Which of 12 crystals of space group P-43m reaches a lattice parameter a of 6.589 Å, within 0.030 Å? We compute candidates one by one using MS-PBEl in VASP 6.6.1.

We already have the mean atomic mass of each candidate, listed here:

| candidate | mean atomic mass (u) |
|---|---|
| MgCd7Si4 | 77.0 |
| ZnCd3S4 | 66.4 |
| Ga4Sb3P | 84.4 |
| In7Au4Sb | 142.8 |
| Ga4SbP3 | 61.7 |
| In7CuAu4 | 137.9 |
| ZnCd3Te4 | 114.1 |
| In7Au4Sn | 142.5 |
| Mg3Cd5Si4 | 62.3 |
| ZnCd3Se4 | 89.8 |
| In7Au4Pd | 141.5 |
| Mg7CdSi4 | 32.9 |

For crystals of space group P-43m, earlier results link a higher mean atomic mass to a larger lattice parameter a in most cases. That guides which candidate comes next.

We start with Ga4Sb3P and get 5.973 Å. Since the value is too low, we try In7Au4Sb, which has a higher mean atomic mass (142.8 u). Result: 6.592 Å. This crystal fits 6.589 Å, so the search closes after two runs.